**Finding the biaxial strain in the (001) plane that gives LuSc5Ta2O14 (C2) a chosen volume per atom**

Which biaxial strain in the (001) plane gives LuSc5Ta2O14 (C2) a volume per atom of 11.92 Å³, within 0.03 Å³? To find out, we calculate the volume per atom with PET-MAD-S 1.6+D3(BJ) in UPET at several settings. Only the settings 0, +1.2, +2.4 and +3.6 % are open to calculation, and no values in between can be tried.

The search opens with a run at +1.2 %, which gives 11.75 Å³.

So far the value is too low. Physics gives a clear hint here: stretching a crystal usually gives it more volume. Following that hint, we move to +3.6 % and obtain 12.14 Å³.

By a straight-line estimate from the two latest runs, we need about +2.2 %. The closest setting is +2.4 %, which gives 11.94 Å³.

This meets the tolerance, and no further runs are needed.